**Search over biaxial strain in the (11-20) plane for a target density of Ti2CO (R-3m)**

The target was a density of 5.396 g/cm³, within 0.010 g/cm³, for Ti2CO (R-3m), to be reached by choosing the biaxial strain in the (11-20) plane. The calculations were done with PBEsol in VASP. The settings open to the runs were limited to -2, -1, 0, +1 and +2 %.

At 0 %, the first result was 5.247 g/cm³.

The last value was too low. The next setting, -2 %, was taken from the side indicated by the fact that stretching a crystal usually lowers its density, and the run gave 5.393 g/cm³. Since this lay within the tolerance, the search was complete.